Among 8 crystals of space group P-62m, I looked for one with a density of states near the Fermi level of 0.373 states/eV per atom, within 0.010 states/eV per atom, calculating the density of states near the Fermi level with TPSS in VASP for one candidate at a time. For the structures themselves, I relied on an earlier relaxation with PBEsol. For all candidates the mean atomic mass was already available, as follows:

```
candidate  mean atomic mass (u)
NbCrGe                     72.5
Zr3Cu4Pb2                 104.7
Zr3Cu4Si2                  64.9
Pt6Si2Ge                  144.4
Zr3Cu4Ge2                  74.8
TaN                        97.5
MoN                        55.0
Zr3Ga2Cu4                  74.1
```

In earlier results for crystals of space group P-62m, the mean atomic masses and densities of states near the Fermi level mostly move in opposite directions, a higher mean atomic mass going with a lower density of states near the Fermi level. I used this when choosing among the candidates. The search began with NbCrGe, which gave 0.562 states/eV per atom. Since this exceeds the target, I turned to a crystal with a higher mean atomic mass, namely TaN (97.5 u), and obtained 0.093 states/eV per atom. The last two results, taken on a straight line, point to a mean atomic mass of about 82.6 u. With 74.8 u, Zr3Cu4Ge2 comes nearest of the remaining candidates, and its result was 0.363 states/eV per atom. The search can stop here, as this crystal matches the target value, 0.373 states/eV per atom.